Selecting from crystals of four elements by band gap

The question is which of 10 crystals of four elements has a band gap of 0.78 eV. A tolerance of 0.10 eV is allowed. Each candidate is calculated one at a time with LDA in GPAW 26.7.0. A separate relaxation with r2SCAN gave the crystal structures. The table below lists the known mean atomic mass of each candidate.

| candidate | mean atomic mass (u) |
|---|---|
| In6SbAs2P3 (Cm) | 88 |
| SrAgSBr (P4/nmm) | 77 |
| AlGaAg2Se4 (I-4) | 79 |
| Sc2GeTe2Se2 (Imm2) | 82 |
| KGaSiO4 (P6_3) | 29 |
| HfSi2GeO8 (Pm) | 36 |
| Ta4SnPbC4 (P3m1) | 110 |
| ZnCd3Se2S2 (Cm) | 78 |
| Y3AlInN5 (Imm2) | 48 |
| K2TaNbO6 (C2) | 45 |

Earlier results for crystals of four elements show a pattern. Those with a higher mean atomic mass mostly have a smaller band gap. This guides the choice. We start with ZnCd3Se2S2. The result is 0.65 eV. Too low. The next candidate needs a lower mean atomic mass. We take SrAgSBr, at 77 u. The result is 0.78 eV. That is the crystal we wanted. The search took two runs.